Finding the biaxial strain in the (110) plane that gives HfO2 (P4_2/nmc) the wanted strain normal to the plane

Target: a strain normal to the plane of -0.463 % for HfO2 (P4_2/nmc), within 0.090 %, to be reached by adjusting the biaxial strain in the (110) plane. Runs use WC in SIESTA. Possible settings: -2, -1, +1 and +2 % only.

A first calculation at -1 % yields 0.395 %. Current result too high, and a crystal that is stretched in a plane usually gets thinner across it, so the search moves to +1 %. Result: -0.465 %. This is within the tolerance, so the search ends.